I tried to determine the share of Cd replaced by Zn at which CdS (zinc blende) reaches a bulk modulus of 62.4 GPa, allowing a deviation of 0.9 GPa. All runs were done with PBEsol in VASP. I could only run the calculations at 0, 25, 50, 75 and 100 %.

I started at 100 % and got 79.2 GPa. I began with the extreme setting, but the value it gave was too high. All remaining settings lay on one side of it. With 50 % I obtained 69.7 GPa.

I drew a straight line through my last two results, which crosses the target near 12 %. The nearest setting available was 0 %, giving 61.9 GPa. Because this result is within the tolerance of the target, I did not need any further runs.